The task is to find the share of Mo replaced by Ta at which the lattice parameter a of Ti2Mo5 (Fmmm) reaches 3.130 Å, within 0.001 Å. We answer this with PBEsol calculations in VASP. The available settings are 0, 5, 10 and 20 %. Nothing in between can be computed.

We start at 10 % and get 3.141 Å. We are above the target and do not yet know which way to go, so we also run at 5 %. That gives 3.131 Å. The run at 5 % gives 3.131 Å, which is within tolerance. The search took two runs.